For Si2GeC (Cm), the biaxial strain in the (010) plane is adjusted until the calculated strain normal to the plane lies within 0.2 % of -0.9 %. All runs use PBEsol in CP2K 2026.2. Only the settings -2, -1, +1 and +2 % can be computed.

The search begins at +2 %, where the value obtained is -1.8 %. The current result is too low, and a crystal that is stretched in a plane usually gets thinner across it. The search therefore moves to -1 %. Result: 1.0 %.

A straight line through the last two runs reaches the target at about +1.0 %. The nearest available setting is +1 %, which gives -1.0 %. With this result the target of -0.9 % is reached within the tolerance, and the search stops.